The question is which of 16 crystals that contain boron has a band gap of 5.72 eV, within 0.20 eV. The band gap is calculated for one candidate at a time with HSE06@PBE in GPAW 26.7.0. Prior to these calculations, the structures were relaxed with PBE. The mean atomic mass is already known for each candidate and is listed below.

\begin{tabular}{lrr}
\hline
candidate & structure & mean atomic mass (u) \\
\hline
Al7BN8 & P3m1 & 19 \\
GaBPN & P3m1 & 31 \\
InBSbP & R3m & 70 \\
BN & zinc blende & 12 \\
AlGaBN3 & C222\_1 & 25 \\
GaB3P4 & P-43m & 28 \\
GaIn2BN4 & Pm & 46 \\
Hg4B3SbO10 & Cm & 62 \\
GaBSbP & R3m & 58 \\
Ga2InBN4 & P3m1 & 40 \\
BP & zinc blende & 21 \\
NaBSe2 & Amm2 & 48 \\
Al4GaInB2P8 & Pm & 35 \\
B3SbP2 & Imm2 & 36 \\
Al3GaB2P6 & Cm & 30 \\
Ca3BN3 & P4/mmm & 25 \\
\hline
\end{tabular}

Among crystals that contain boron, a higher mean atomic mass has mostly been found together with a smaller band gap in earlier results. The choice of the next candidate was guided by this.

The first candidate is AlGaBN3, for which 4.24 eV is obtained.

The value lies below the target, and a candidate with a lower mean atomic mass is taken: BN (12 u), which gives 5.85 eV.

With this, the sought crystal is found, and no further candidates were calculated.